Goal: find the biaxial strain in the (001) plane at which the c-axis lattice thermal conductivity at 300 K of C (diamond) reaches 1795 W/(m K), within 40 W/(m K). Calculations with PET-OMAD-S+D3(BJ) in UPET answer this. Possible settings: -2, -1, +1 and +2 % only.

Run one is at -1 % and gives 2306 W/(m K).

That is too high, and one run does not show which way to go, so a second run is made at +1 %. It gives 1925 W/(m K).

Drawing a straight line through the last two results puts the target near +1.7 %. Next run at +2 %, the nearest available, gives 1767 W/(m K).

This is within the tolerance, so the search ends.